Among 9 films with (11-20) faces that contain phosphorus, the task is to find one with a surface energy of 0.38 J/m², within 0.02 J/m². The surface energy is calculated with PBE in VASP 6.6.1, one candidate at a time.

For each candidate, the mean nearest-neighbour distance has been calculated before. These values are collected in the table below.

```
candidate,crystal structure,film,mean nearest-neighbour distance (Å)
GaP(11-20),R-3m,7.8 Å,2.287
In5Sb2As2P(11-20),R3m,4.5 Å,2.655
Al5SbAs3P(11-20),R3m,6.1 Å,2.457
Al3B2As3P2(11-20),R3m,5.6 Å,2.153
Al2GaAsP2(11-20),P3m1,5.9 Å,2.376
In3As2P(11-20),P3m1,4.3 Å,2.574
MoP(11-20),WC type,6.5 Å,2.412
InBPN(11-20),R3m,6.8 Å,1.761
In5As2P2N(11-20),R3m,8.3 Å,2.454
```

In earlier results for films with (11-20) faces that contain phosphorus, the mean nearest-neighbour distance and the surface energy mostly move in opposite directions, so that a larger mean nearest-neighbour distance tends to mean a lower surface energy. The candidates are picked with this in mind. Starting with InBPN(11-20), the calculated surface energy is 0.82 J/m². Since the value is too high, the next choice is Al3B2As3P2(11-20), with a larger mean nearest-neighbour distance of 2.153 Å. The result is 0.70 J/m². That is too high. A candidate with a larger mean nearest-neighbour distance is needed, so Al2GaAsP2(11-20) (2.376 Å) comes next and gives 0.81 J/m². Against expectation, Al2GaAsP2(11-20) lies further from the target. The mean nearest-neighbour distance alone does not decide the outcome, so the search goes on. Since the value is too high, the next choice is In3As2P(11-20), with a larger mean nearest-neighbour distance of 2.574 Å. The result is 0.38 J/m². That value is close enough to 0.38 J/m², so this crystal is the one sought, found after four runs.